The change in volume per atom of point defects in crystals that contain gallium: a search for a given value

Which of 10 point defects in crystals that contain gallium has a change in volume per atom of 4.1 %, within 0.1 %, is examined here with PBE+D3(BJ) in the unnamed code, the change in volume per atom being calculated for one candidate at a time.

Values of the distance to the site's neighbours are available from earlier calculations for all candidates and are collected in the table below.

```
candidate	crystal structure	defect	mean distance to neighbours (Å)
Ga2In2TeSe3	Cm	Br-doped, +1% biaxial strain in the (100) plane, cell of 32 atoms	2.7866
GaIn3Se3S	P3m1	As-doped, −3% biaxial strain in the (0001) plane, cell of 32 atoms	2.5720
GaS	R-3m	Cl-doped, +2.4% biaxial strain in the (0001) plane, cell of 64 atoms	2.5580
Ga3InSe4	P2_1/m	Hg-doped, cell of 32 atoms	2.6375
GaIn3Se2S2	P3m1	As-doped, cell of 32 atoms	2.5888
Ga2Tl2TeSe3	R3m	8.33% Sb	2.6427
Ga3In3Te4Se2	Cm	Sb-doped, cell of 36 atoms	2.7489
Ga2GeSe	R3m	Zn-doped, cell of 64 atoms	2.4314
GaSe	P6_3/mmc	25% Bi	2.8122
Ga2TeSe	R3m	P-doped, −0.5% biaxial strain in the (0001) plane, cell of 28 atoms	2.3720
```

Among point defects in crystals that contain gallium, a larger distance to the site's neighbours has been found in earlier results to go mostly with a larger change in volume per atom, and the selection was guided accordingly. Calculation of Cl-doped GaS as the first candidate yields -0.2 %. This result is too low, so a crystal with a larger distance to the site's neighbours is taken next: GaSe with 25% Bi, with a distance to the site's neighbours of 2.8122 Å. It gives 4.1 %. The target of 4.1 % is reached within the tolerance, and the search was completed after two runs with this crystal.